Which of the films with (010) faces came closest to the wanted ionisation energy

In this example we had 13 films with (010) faces and wanted to find one with an ionisation energy of 5.27 eV, within 0.10 eV. We calculated the ionisation energy with PBE in VASP 6.6.1, one candidate at a time.

Earlier calculations had given us the band gap for each candidate. The table below lists them.

<table>
<tr><th>candidate</th><th>crystal structure</th><th>film</th><th>band gap (eV)</th></tr>
<tr><td>Ge5Te4S(010)</td><td>Cm</td><td>4.2 Å</td><td>0.8</td></tr>
<tr><td>Al4SbAs3(010)</td><td>Cm</td><td>6.2 Å</td><td>0.2</td></tr>
<tr><td>BaPSe3(010)</td><td>P2_1/c</td><td>8.1 Å</td><td>0.1</td></tr>
<tr><td>HfO2(010)</td><td>Pca2_1</td><td>5.1 Å</td><td>3.5</td></tr>
<tr><td>HfTiS4(010)</td><td>Pc</td><td>17.9 Å</td><td>0.5</td></tr>
<tr><td>Ge2SiN4(010)</td><td>P2_1/m</td><td>7.6 Å</td><td>0.9</td></tr>
<tr><td>YTaO4(010)</td><td>P2/c</td><td>11.1 Å</td><td>4.1</td></tr>
<tr><td>Al2O3(010)</td><td>Pnnm</td><td>19.4 Å</td><td>3.2</td></tr>
<tr><td>Al3Ga2Sb2As3(010)</td><td>Cm</td><td>6.3 Å</td><td>0.2</td></tr>
<tr><td>AlGaInBSb4(010)</td><td>Cm</td><td>8.5 Å</td><td>0.8</td></tr>
<tr><td>Zn2SnO4(010)</td><td>Pbam</td><td>4.9 Å</td><td>1.6</td></tr>
<tr><td>Al3InSb2P2(010)</td><td>Cm</td><td>6.3 Å</td><td>0.4</td></tr>
<tr><td>RbAuBr3(010)</td><td>C2/m</td><td>14.9 Å</td><td>0.9</td></tr>
</table>

From earlier results we knew that, for films with (010) faces, the ionisation energy mostly rose with the band gap. So when we needed a higher ionisation energy, we looked at candidates with a larger band gap.

1. The search started with Zn2SnO4(010). The calculation gave 6.13 eV.
2. The last value was too high, so we looked for a smaller band gap. With 0.5 eV, HfTiS4(010) fit, and it gave 5.92 eV.
3. Too high. We moved to a crystal with a smaller band gap and chose BaPSe3(010), at 0.1 eV. Its result was 4.33 eV.
4. Since the value was too low, the next candidate needed a larger band gap. We took Al3InSb2P2(010) (0.4 eV), which gave 5.20 eV.

We found our crystal: Al3InSb2P2(010), with 5.20 eV. In total we made four runs.